Finding a crystal with the wanted surface energy among films that contain hafnium

The question: which of 12 films that contain hafnium has a surface energy of 4.12 J/m², within 0.10 J/m²? We calculate the surface energy with LDA in Quantum ESPRESSO, one candidate at a time.

The table lists the mean nearest-neighbour distance of each candidate, as known from earlier calculations.

```
candidate        crystal structure    film  mean nearest-neighbour distance (Å)
ZrHf2C3(001)                  Immm  19.5 Å                                2.254
HfO2(010)                   P2_1/c   5.1 Å                                1.959
Hf2CN(10-10)                  R-3m   5.5 Å                                2.058
ZrHfO4(010)                     Pc  15.0 Å                                2.049
Hf2Ti7(010)                   Amm2   6.8 Å                                2.673
HfMoCN(11-20)                 P3m1   7.4 Å                                2.082
Li2HfO3(100)                  C2/m   9.3 Å                                1.985
Sr2HfTiO6(100)                I4/m   8.3 Å                                2.022
CaHfO2F2(11-20)                R3m   7.3 Å                                2.052
HfTaN2(11-20)                P-6m2   6.0 Å                                2.072
Hf3CN2(10-10)                P-3m1   8.3 Å                                2.109
ZrHfN2(11-20)                P-6m2   9.4 Å                                2.159
```

Among films that contain hafnium, a larger mean nearest-neighbour distance mostly goes with a higher surface energy, according to earlier results. That helps us pick the next candidate.

Starting with ZrHfO4(010), we get 2.17 J/m². Below the target, so we choose ZrHf2C3(001), whose mean nearest-neighbour distance of 2.254 Å is larger, and obtain 4.10 J/m². This is the crystal we were looking for, found after two runs.